## TiWO5 (Pmn2_1): adjusting the biaxial strain in the (001) plane to reach a given volume per atom

Our question concerns TiWO5 (Pmn2_1): what biaxial strain in the (001) plane brings its volume per atom to 12.924 Å³, give or take 0.040 Å³? To find out, we run PET-OMAD-S calculations in UPET. Keep in mind that runs are available only at -2.4, -1.2, 0, +1.2 and +2.4 %, so the answer has to be one of these values.

A first run at +1.2 % gives a value of 13.266 Å³. Our current result is too high, and we know that stretching a crystal usually gives it more volume. This tells us which side of the range to search, and the next run, with 0 %, gives 13.076 Å³. Fitting a straight line through the last two runs, we expect the target at about -1.0 %, so the next run is at -1.2 %, the nearest possible setting. It gives 12.903 Å³. This result is within the tolerance, which completes the search.